We look for the biaxial strain in the (110) plane at which BN (zinc blende) has a lattice thermal conductivity at 300 K of 596.6 W/(m K), within 10.0 W/(m K), and run PET-OMat-S calculations in UPET 0.3.1 to find it. A run is possible at 0, +1, +2 and +3 %, and at no setting in between or beyond.

The first run, at 0 %, gives 739.3 W/(m K). A value that is too high at the outermost setting leaves only one direction open. The search therefore tries +1 % next and obtains 671.2 W/(m K). The last two runs, joined by a straight line, point to about +2.1 %. The closest available setting, +2 %, gives 599.0 W/(m K). At +2 %, with 599.0 W/(m K), the search reaches its target of 596.6 W/(m K). It takes three runs.